## Target surface energy for BC2N (P222_1) and the thickness of a film with (110) faces that gets there

For BC2N (P222_1), at which thickness of a film with (110) faces does the surface energy come to 3.503 J/m² within 0.001 J/m²? This is settled by PBEsol calculations in CP2K. Only 5.1, 7.7, 10.2 and 12.8 Å are on offer as run settings.

A first calculation at 10.2 Å comes out at 3.501 J/m². As the value is too low and a single run gives no direction, the next run is at 7.7 Å. It comes out at 3.405 J/m². That step made things worse, and the next run goes the other way, to 12.8 Å. Result: 3.503 J/m². Inside the tolerance, so no further runs are needed. Three runs in all.